## Memo: biaxial strain in the (0001) plane needed to reach a target maximum zone-centre phonon frequency without LO shift for ZnCdHgS3 (P3m1)

Target: a maximum zone-centre phonon frequency without LO shift of 322 cm⁻¹ for ZnCdHgS3 (P3m1), within 1 cm⁻¹. The setting varied is biaxial strain in the (0001) plane, and the maximum zone-centre phonon frequency without LO shift is calculated with PBE using SIESTA. Only the following settings can be checked: -2, -1, 0 and +1 %.

First, at −1 %: 319 cm⁻¹. Too low. With only one point the direction is unclear, so +1 % was tried next, giving 313 cm⁻¹.

From the last two points, a linear estimate places the target at about −2.0 %. The run at −2 %, the closest setting, returns 322 cm⁻¹. This lies within tolerance of the target of 322 cm⁻¹, and the search ends after three runs.